Searching crystals that contain lead for a given effective hole mass

The task is to pick, from 10 crystals that contain lead, a crystal whose effective hole mass is 0.968 mₑ, within 0.030 mₑ. The effective hole mass is computed with PBEsol in VASP 6.6.1, one candidate after another. The table below lists the band gap of each candidate, as known from earlier calculations.

| candidate | structure | band gap (eV) |
|---|---|---|
| Li2Ta2PbO7 | I4/mmm | 2.20 |
| Cs2SnPbBr5Cl | Amm2 | 0.79 |
| MgZr2PbO6 | R3m | 2.70 |
| CaZr2PbO6 | Pmm2 | 3.25 |
| Mg5PbTeSe4S | Cm | 1.42 |
| ZrSnPb2Se6 | Cm | 0.61 |
| CdPb4Se5 | I-4m2 | 0.52 |
| ZnPbS2 | P-4m2 | 0.58 |
| HfTi2Pb3O9 | Cmm2 | 2.06 |
| MgPb2SeS2 | I4/mmm | 0.89 |

Earlier results show that, for crystals that contain lead, those with a larger band gap mostly have a larger effective hole mass. The choice of candidates follows this. For the first calculation I took CdPb4Se5. The result is 0.567 mₑ. This is too low. Going to a larger band gap leads to Mg5PbTeSe4S, at 1.42 eV, which gives 0.953 mₑ. This crystal matches the target within tolerance, which ends the search.